## Band gap screening of crystals of space group P2_1/c

We calculate the band gap of 8 crystals of space group P2_1/c one by one with SCAN in VASP until one lands within 0.1 eV of 3.6 eV. The structures are relaxed with PBEsol first and then used as they are. Below, the table shows the mean atomic mass already available for all candidates.

```
candidate  mean atomic mass (u)
TiMnS4                    38.51
Zn3N2O8                   27.09
TiGeO4                    30.75
ScNbO4                    33.64
IrRuSe4                  101.53
PdSeS                     72.48
YNbO4                     40.97
MnIrS4                    62.57
```

Earlier results for crystals of space group P2_1/c show that a higher mean atomic mass mostly goes with a smaller band gap. This guides the choice of the next candidate. The first candidate is PdSeS, with a band gap of 0.0 eV. Below target. Next comes Zn3N2O8, with a lower mean atomic mass (27.09 u), and the result is 3.6 eV. The result lies within the tolerance, so this is the crystal we look for, found after two runs.